Searching crystals of space group P4/mmm for a target Debye temperature

The task is to find, among 8 crystals of space group P4/mmm, one with a Debye temperature of 796.50 K, to within 20.00 K. Each candidate is calculated separately with SCAN in VASP 6.6.1. For all candidates the mean atomic mass is known beforehand. The table below gives it.

```
candidate   mean atomic mass (u)
ZrAl2PbO6                  44.84
CaZrAl2O6                  28.13
Pb2SeS                    131.36
Ba2ZrPbO6                  66.91
MgZrAl2O6                  26.55
SnPb3Te3Se                150.26
Ba2ZrSnO6                  58.06
SrZrAl2O6                  32.88
```

Within crystals of space group P4/mmm, the Debye temperature has mostly been lower where the mean atomic mass is higher, according to earlier results. This rule, limited to crystals of space group P4/mmm, steers the choice of candidates.

The first calculation, for ZrAl2PbO6, gives a Debye temperature of 669.99 K. Since the result lies below the target, we turn to a crystal with a lower mean atomic mass. This is CaZrAl2O6, at 28.13 u, and it gives 873.25 K. The last two points, on a straight line, reach the target at a mean atomic mass near 34.44 u. The nearest candidate still untried is SrZrAl2O6 (32.88 u), which gives 807.97 K. This crystal is the one that was looked for, so the search ends here.